Searching among crystals of space group P3m1 for a target c-axis lattice thermal conductivity at 300 K

Among 12 crystals of space group P3m1, we search for one with a c-axis lattice thermal conductivity at 300 K of 6 W/(m K) within 1 W/(m K), calculating each candidate separately with PET-OMat-S in UPET.

The transverse speed of sound of each candidate is known from earlier calculations and is listed in the table below.

```
candidate    transverse speed of sound (km/s)
AlGa2As2P                                3.13
Al3GaIn2As6                              2.69
Al3GaIn2P6                               3.39
GaBPN                                    5.12
MgCd5Te4Se2                              1.61
Al2InAs3                                 2.79
Al3GaIn2Sb6                              2.21
AlGaBAs3                                 3.18
In6SbP5                                  2.34
Al3GaIn2N6                               4.12
ZnCdSeS                                  2.07
MgZn2SeS2                                2.59
```

The next candidate was chosen using a trend from earlier results for crystals of space group P3m1: a higher transverse speed of sound mostly goes with a higher c-axis lattice thermal conductivity at 300 K.

The first candidate is Al3GaIn2P6, and its c-axis lattice thermal conductivity at 300 K comes out as 14 W/(m K). Because this is too high, we move to a lower transverse speed of sound and calculate AlGa2As2P, whose transverse speed of sound is 3.13 km/s. This gives 23 W/(m K). The result for AlGa2As2P moved away from the target, against the rule of thumb, so the transverse speed of sound is not all that counts. The search continues. Since the value is too high, the next candidate is Al3GaIn2Sb6, with a lower transverse speed of sound of 2.21 km/s. Its result is 6 W/(m K). This crystal meets the target within the tolerance, which ended the search after three runs.